Which strain along [100] under uniaxial stress gives SiGe2Sn (P-4m2) a mean nearest-neighbour distance of 2.4746 Å, to within 0.0009 Å? PET-MAD-S 1.6 runs in UPET settle this. Runs are possible only at the following settings: -3, -2, -1 and 0 %.

A first run at 0 % yields 2.4870 Å. So far the value is too high, and stretching a crystal usually moves its atoms apart. Hence the next run uses −1 %. Result: 2.4804 Å.

By a straight line through the last two points, the target lies at about −1.9 %. −2 % is nearest and gives 2.4744 Å. That is within the tolerance. The search stops here, after three runs.